### Finding the biaxial strain in the (010) plane that gives TiTaSi3Ge (C222) a chosen mean nearest-neighbour distance

For TiTaSi3Ge (C222), the task is to locate the biaxial strain in the (010) plane that gives a mean nearest-neighbour distance of 2.520 Å, with a tolerance of 0.007 Å. The runs are done with r2SCAN in VASP. Runs exist for -4.5, -3, -1.5 and 0 % and for no other settings, so the question has to be answered on this grid.

We start at 0 % and obtain 2.535 Å. Our current result is too high. We know from physics that stretching a crystal usually moves its atoms apart. This points to −3 % as the next setting, and the calculation gives 2.466 Å. The target thus lies between the results at −3 % and 0 %, so the next run is at −1.5 %, between the two. It gives 2.500 Å. Since −1.5 % and 0 % are adjacent settings and the target of 2.520 Å lies between their results, the search cannot be refined any further. Neither result is within the tolerance. We report 0 % as the closer one, with 2.535 Å. Drawing a straight line between the two results, the target would be reached at about −0.6 %.